Exercise: a search through crystals that contain antimony for a chosen band gap

The task is to find, among 9 crystals that contain antimony, a crystal whose band gap is 3.311 eV within 0.080 eV. We use r2SCAN in VASP 6.6.1 and calculate one candidate after the other. For the geometry, we used structures that had already been relaxed with PBEsol.

For every candidate, the mean atomic mass is known in advance. Here are the values:

| candidate | structure | mean atomic mass (u) |
|---|---|---|
| Ag2Sb | R-3m | 112.5 |
| AlGa3InSb5 | Pm | 96.0 |
| Cs3Sb2Br9 | P-3m1 | 97.2 |
| NaSbN2 | I-42d | 43.2 |
| GaSbSe3 | Cc | 85.7 |
| Ca2MgSb2H4O10 | P-1 | 26.9 |
| Ta3SbSe10 | Pmm2 | 103.9 |
| In3Ag5Sb4 | Pmm2 | 114.2 |
| Al3In2Sb2As3 | Cm | 77.9 |

To choose the next candidate, we use a trend seen in earlier results for crystals that contain antimony: those with a higher mean atomic mass mostly have a smaller band gap.

We start with Ag2Sb. Its band gap is 0.000 eV. The result is below the target. We therefore pick a crystal with a lower mean atomic mass, Ca2MgSb2H4O10 (26.9 u), and get 3.332 eV. We are within the tolerance now, so the search stops here with this crystal after two runs.